Progress on screening films with (010) faces that contain oxygen by ionisation energy

The aim here is to find, among 10 films with (010) faces that contain oxygen, one with an ionisation energy of 3.9 eV to within 0.2 eV. Each candidate gets its own r2SCAN calculation in VASP 6.6.1, one after the other. Earlier calculations already give the mean nearest-neighbour distance of each candidate, listed below.

```
candidate       crystal structure    film  mean nearest-neighbour distance (Å)
GeSe2O6(010)               P2_1/c   7.0 Å                                1.735
V2CdO6(010)                  C2/m   3.6 Å                                1.744
Sc2HfGeO7(010)                 Cm   4.4 Å                                1.872
Au2O3(010)                   Fdd2  12.8 Å                                1.978
LaCO(010)                    C2/m   4.0 Å                                1.902
ZnCdO2(010)                    Cm   8.5 Å                                1.988
Sr2PdO3(010)                 Immm   8.0 Å                                2.169
Y2O3(010)                    Pccn  18.2 Å                                2.165
HfO2(010)                  P2_1/c  10.3 Å                                2.019
SrSO3(010)                 P2_1/m   5.3 Å                                1.720
```

We lean on earlier results for films with (010) faces that contain oxygen, in which a larger mean nearest-neighbour distance mostly goes together with a lower ionisation energy. Our first calculation, for Au2O3(010), gives 6.7 eV. The result is above the target, so the next pick has a larger mean nearest-neighbour distance. That is Sr2PdO3(010), with 2.169 Å, and it gives 3.4 eV. Drawing a straight line through the two latest results, the target should sit at a mean nearest-neighbour distance of roughly 2.140 Å. Among those left, Y2O3(010) is nearest at 2.165 Å. Its result is 3.9 eV. With that, we have found the crystal we wanted, and no further candidates need checking.